The search covers 10 crystals of space group Pmc2_1. The goal is a band gap of 3.5 eV, within 0.1 eV. One by one, candidates get a PBE+D3(BJ) calculation in Quantum ESPRESSO. Here are the candidates with their mean atomic mass, which is already known.

| candidate | mean atomic mass (u) |
|---|---|
| MgZnSe2 | 61.91 |
| Sb2SeSI2 | 101.39 |
| SeO2 | 36.99 |
| Bi2SeSCl2 | 99.98 |
| SrH4O3 | 17.46 |
| BiAsS2I2 | 100.30 |
| BiSbS2I2 | 108.11 |
| MgZnO2 | 30.42 |
| AuSbPI | 119.15 |
| Sn2SeS3 | 68.76 |

A rule of thumb guides the next pick. In earlier results for crystals of space group Pmc2_1, those with a higher mean atomic mass mostly have a smaller band gap.

SrH4O3 comes first. It gives 4.5 eV.

Too high. SeO2 has a higher mean atomic mass, namely 36.99 u, so it comes next. It gives 3.5 eV.

The result is within the tolerance of the target value. This crystal is the answer.